This record asks which of 9 crystals of space group R-3c has a band gap of 3.3 eV, to within 0.2 eV. The band gap is calculated for one candidate at a time with rSCAN in VASP 6.6.1.

Known values of mean atomic mass for all candidates:

```
candidate  mean atomic mass (u)
Zr3N                       71.9
Zr3C                       71.4
CaGeO3                     32.1
Al2O3                      20.4
CaCO3                      20.0
MgCO3                      16.9
CdGeO3                     46.6
Zr3O                       72.4
CdSiO3                     37.7
```

Earlier work on crystals of space group R-3c suggests that their mean atomic masses and band gaps mostly move in opposite directions, a higher mean atomic mass going with a smaller band gap. That guided the selection here.

First candidate: Zr3C, 0.0 eV.

The value is below the target, so CdGeO3 is chosen for its lower mean atomic mass of 46.6 u. Its result is 1.8 eV.

Taking the last two results as points on a straight line places the target at a mean atomic mass near 25.9 u. With 20.4 u, Al2O3 is the nearest remaining candidate. It gives 7.2 eV.

On a linear estimate the target corresponds to a mean atomic mass of about 39.3 u. Among those left, CdSiO3 lies closest with 37.7 u. Its result is 3.3 eV.

As this is close enough to the target of 3.3 eV, no further crystals were examined.